At which pressure does the lattice parameter a of AgBiO2 (P4mm) reach 4.025 Å, within 0.002 Å? Calculations with PBEsol in Quantum ESPRESSO answer this. Runs are possible only at 0, 1.5, 3, 4.5 and 6 GPa.

At 1.5 GPa, the first run gives 4.033 Å.

It is known that pressure usually shortens the lattice parameters. With the current value too high, that points to 3 GPa, and the run there gives 4.026 Å.

This falls within the tolerance, so the search for 4.025 Å ends with two runs.